The task is to find, among 16 crystals that contain tellurium, one with a formation energy of -0.88 eV/atom, within 0.06 eV/atom. Candidates are calculated one by one with PBEsol in Quantum ESPRESSO.

For guidance, here is the known mean atomic mass of each candidate:

\begin{tabular}{lr}
\hline
candidate & mean atomic mass (u) \\
\hline
Cd3HgTe4 (R3m) & 131 \\
Zn2Hg4Te3Se3 (Pm) & 129 \\
GeSnTe2 (Cm) & 112 \\
Hg2TeS (P4/mmm) & 140 \\
VPtTe4 (P2/m) & 126 \\
ZnHg2Te2S (Imm2) & 126 \\
Na2LiCuTe2 (P-6m2) & 62 \\
Al2CdTe2Se2 (Ama2) & 83 \\
CrW2TeO12 (Imm2) & 46 \\
Mg2Cd3Te5 (R3m) & 102 \\
Sr4Te3S (Pm-3m) & 96 \\
Cd5TeS4 (R3m) & 82 \\
YAgTe2 (P3m1) & 113 \\
ZnCdCu4Pb2Te8 (Amm2) & 117 \\
Zn4Cd4Te7Se (P3m1) & 105 \\
Zn3Te2Se (Imm2) & 88 \\
\hline
\end{tabular}

We rely on a trend seen in crystals that contain tellurium. There, the formation energy is mostly higher when the mean atomic mass is higher. The trend applies only to crystals that contain tellurium.

For the first candidate, VPtTe4, the formation energy is -0.25 eV/atom. Since the result is too high, the next choice is Sr4Te3S, with a lower mean atomic mass of 96 u. The calculation gives -1.79 eV/atom. A linear estimate from the last two results points to a mean atomic mass of about 114 u. The closest candidate left is YAgTe2, with 113 u. Its result is -0.87 eV/atom. The result matches the target within the tolerance. The search ends with this crystal after three runs.